Which of 15 crystals of space group R-3m comes to an entropy at 298 K of 39.49 J/(K·mol of atoms), within 1.00 J/(K·mol of atoms)? Calculations with PET-OMAD-S in UPET 0.3.1, made one candidate at a time, answer this. Earlier calculations give the mean nearest-neighbour distance for every candidate, as shown below.

```
candidate  mean nearest-neighbour distance (Å)
K4CdAs2                                 2.9768
LiHF2                                   1.3617
RbTlO2                                  2.4545
NaLaS2                                  2.9021
Pd                                      2.7264
Ca2NCl                                  2.5413
Sc2AlInN4                               2.1867
YTlS2                                   2.8386
YTlSe2                                  2.9504
TiTaC2                                  2.1772
SnPbSe2                                 2.9978
NaTlO2                                  2.3451
Bi                                      3.0783
RbScSe2                                 2.8767
YTlTe2                                  3.1417
```

Among crystals of space group R-3m, a larger mean nearest-neighbour distance has mostly gone with a higher entropy at 298 K in earlier results. This guided the choice of candidates.

I began with NaTlO2, which gave 27.37 J/(K·mol of atoms). This is too low, so I turned to a crystal with a larger mean nearest-neighbour distance: YTlS2, whose mean nearest-neighbour distance is 2.8386 Å. It gave 39.55 J/(K·mol of atoms). This crystal is the one that was sought, and the search ended after two runs.